### Choosing a crystal with a set effective hole mass from a group of crystals of three elements

The task was to find which of 14 crystals of three elements had an effective hole mass of 0.838 mₑ, within 0.090 mₑ. The effective hole mass was calculated with AM05 in SIESTA for one candidate at a time. All crystals had first been relaxed with PBEsol, and these structures were then used for the calculations.

For each candidate, the minimum direct gap was known from earlier calculations. The values were as follows.

| candidate | structure | minimum direct gap (eV) |
|---|---|---|
| Ag3AsO3 | R3c | 2.210 |
| SiGeO4 | P-42_1m | 2.626 |
| VAlC2 | R3m | 1.464 |
| GaBiS3 | P2_1/m | 1.574 |
| TaVO5 | P2_1/m | 1.686 |
| Na2Pd3Se4 | Fddd | 0.611 |
| Ga5As4P | I-4m2 | 0.862 |
| AlBiS3 | P2_1/m | 1.424 |
| VGaC2 | R3m | 1.395 |
| Hf3Si3N8 | R3 | 2.694 |
| Ga2BP3 | I-4m2 | 0.614 |
| VInC2 | R3m | 1.206 |
| LaAlSe3 | R-3c | 0.705 |
| LaYO3 | P-3m1 | 3.936 |

Earlier results for crystals of three elements showed that those with a larger minimum direct gap mostly had a larger effective hole mass, and this was used to guide the choice of candidates.

The search began with LaAlSe3. Its effective hole mass came out as 0.304 mₑ.

Because the result was too low, the search turned to a larger minimum direct gap. Ga5As4P, with a minimum direct gap of 0.862 eV, gave 0.113 mₑ.

Contrary to the rule of thumb, the result for Ga5As4P was further from the target. So the minimum direct gap was not all that counted, and I carried on with the search. To bring the value up, a candidate with a larger minimum direct gap was needed. The choice was VGaC2, at 1.395 eV, and its result was 0.842 mₑ.

The result was within the tolerance, so this crystal was the one looked for.